A target minimum direct gap among crystals that contain carbon

Sought: a crystal among 9 crystals that contain carbon with a minimum direct gap of 1.4 eV, to within 0.1 eV. Calculations use PBE in VASP, one candidate after another. The table lists the formation energy for each candidate, taken from earlier calculations.

| candidate | formation energy (eV/atom) |
|---|---|
| Si9C (I-4) | 0.06 |
| SiC3O8 (P3m1) | -1.11 |
| SiPbC2 (R3m) | 0.83 |
| Li2CO3 (P6_3/mcm) | -1.87 |
| K2CO3 (C2/c) | -1.80 |
| Si6GeC7 (I-4m2) | -0.17 |
| LiBC (P6_3/mmc) | -0.43 |
| Si5C3 (C2/c) | 0.14 |
| Y2C2N4O (C2/c) | -1.31 |

Earlier results for crystals that contain carbon link formation energy and minimum direct gap: where the formation energy is higher, the minimum direct gap is mostly smaller. This rule guides the search. The search starts with Si9C, which gives 1.1 eV. That is too low, so a crystal with a lower formation energy comes next: LiBC, with -0.43 eV/atom. It gives 1.4 eV. Its result matches the target of 1.4 eV within the tolerance, and the search stops after two runs.